## Biaxial strain in the (001) plane as a control parameter for the mean nearest-neighbour distance of GeSn3O8 (C2/m)

For GeSn3O8 (C2/m), the biaxial strain in the (001) plane required to bring the mean nearest-neighbour distance to 1.9681 Å, within 0.0009 Å, was established by a series of rigid-ion Morse calculations with LAMMPS. No runs are possible at settings other than 0, +1, +2 and +3 %.

At 0 %, a value of 1.9574 Å was obtained. The value obtained so far was too low. Since stretching a crystal usually moves its atoms apart, the search moved to +2 %, which gave 1.9687 Å. With this value, the target is reproduced within the tolerance, and the search was terminated.